Among 11 point defects in crystals that contain gallium, I searched for one whose change in volume per atom is 0.94 % to within 0.10 %. Each candidate was calculated separately with GFN1-xTB in tblite 0.8.0. I start from the distance to the site's neighbours of the candidates, which earlier calculations have already determined. The values are listed below.

```
candidate,crystal structure,defect,mean distance to neighbours (Å)
Al2Ga2InAs5,R3m,"Si-doped, cell of 30 atoms",2.36
Ga5As4P,I-4,"Sn-doped, cell of 30 atoms",2.69
Al5GaAs2P4,P3m1,20% Zn,2.55
Ga3AsP2,Cm,5.56% Hg,2.64
AlGa2As3,Imm2,"Si-doped, cell of 30 atoms",2.36
Ga5BAs6,P3m1,"Mg-doped, cell of 48 atoms",2.47
GaAl3As4,R3m,8.33% Si,2.39
Ga3AlAs4,Amm2,"Si-doped, cell of 32 atoms",2.37
AlGa4As5,I-4,"Be-doped, cell of 40 atoms",2.33
Al4Ga2As5P,P3m1,"Te-doped, cell of 36 atoms",2.64
Al5GaAs6,Pmm2,"S-doped, cell of 24 atoms",2.47
```

For point defects in crystals that contain gallium, earlier results show that a larger distance to the site's neighbours mostly goes with a larger change in volume per atom, and I choose the next candidate on that basis.

1. I began with Te-doped Al4Ga2As5P, whose change in volume per atom I calculated as 2.76 %.
2. The result is above the target. Next came Mg-doped Ga5BAs6, with a smaller distance to the site's neighbours of 2.47 Å, which gave 1.79 %.
3. Since the value exceeds the target, I took Si-doped Ga3AlAs4, whose distance to the site's neighbours is smaller at 2.37 Å. The result was 0.94 %.

This is the crystal the search was meant to find, and no further candidates need checking.